Selecting from crystals with the Heusler structure by mean nearest-neighbour distance

For 8 crystals with the Heusler structure, PET-OMat-S calculations in UPET determine the mean nearest-neighbour distance one crystal at a time until one matches 2.48 Å within 0.01 Å.

Each candidate comes with a known mean atomic mass, listed below.

\begin{tabular}{lr}
\hline
candidate & mean atomic mass (u) \\
\hline
Al2CoCu & 44.1 \\
Al2FeCo & 42.2 \\
TiNi2Au & 90.6 \\
FePd2Pt & 115.9 \\
Al2NiRh & 53.9 \\
MnGaRh2 & 82.6 \\
VNi2Pb & 93.9 \\
Cu2PdSn & 88.1 \\
\hline
\end{tabular}

In earlier results, crystals with the Heusler structure whose mean atomic mass is higher mostly show a mean nearest-neighbour distance that is larger. The choice of candidates relies on this. First, we calculate TiNi2Au and obtain 2.60 Å. To bring the value down, the next candidate is Al2NiRh, with a lower mean atomic mass of 53.9 u. It gives 2.56 Å. Since the value is too high, we move to a lower mean atomic mass and calculate Al2FeCo (42.2 u), which yields 2.48 Å. This crystal reaches the target of 2.48 Å within the tolerance, and the search stops.